### Screening of crystals that contain vanadium for a target maximum zone-centre phonon frequency without LO shift

Using the unnamed code and PBEsol, the maximum zone-centre phonon frequency without LO shift of 12 crystals that contain vanadium is calculated one candidate at a time until a value of 259.9 cm⁻¹ within 20.0 cm⁻¹ is found. For each candidate, the mean nearest-neighbour distance has been obtained in earlier calculations. The values are as follows.

```
candidate         mean nearest-neighbour distance (Å)
VPt (Pmma)                                       2.65
VMo2SiC4 (P3m1)                                  1.95
TaV6 (I4/mmm)                                    2.58
ZrVSi2 (P4/mmm)                                  2.55
VAg3O4 (C2/c)                                    1.90
Ta2NbVO10 (Pmm2)                                 1.87
Sr2VGeO6 (P-3m1)                                 2.08
Ta2VN3 (P-6)                                     2.04
NbVN2 (Pmm2)                                     2.11
Ta2V2CN (P3m1)                                   2.06
Ti2VWSi4 (Pmm2)                                  2.56
Ti2NbVN4 (Cmmm)                                  2.09
```

Among crystals that contain vanadium, a larger mean nearest-neighbour distance has mostly gone with a lower maximum zone-centre phonon frequency without LO shift in earlier results. The choice of candidate is guided by this.

1. Calculation of the first candidate, Ti2VWSi4, yields 434.6 cm⁻¹.
2. A larger mean nearest-neighbour distance is sought because the last value is too high. The candidate VPt (2.65 Å) is taken and gives 264.7 cm⁻¹.

The crystal sought is thereby found, and no further candidates are examined.